Using VASP with PBE, we search for the strain along [110] under uniaxial stress at which the density of Sr2HfRuO6 (I4/m) equals 6.863 g/cm³, allowing 0.010 g/cm³. Runs can be performed at -2.4, -1.2, 0, +1.2 and +2.4 %, but not at any intermediate setting.

Starting at 0 %, we obtain 6.960 g/cm³. The value we have is too high, and stretching a crystal usually lowers its density. This places the next run at +2.4 %, which returns 6.856 g/cm³. That result meets the target of 6.863 g/cm³ within the tolerance, and we stop after two runs. Between the calculated points, a value of exactly 6.863 g/cm³ corresponds to about +2.24 %.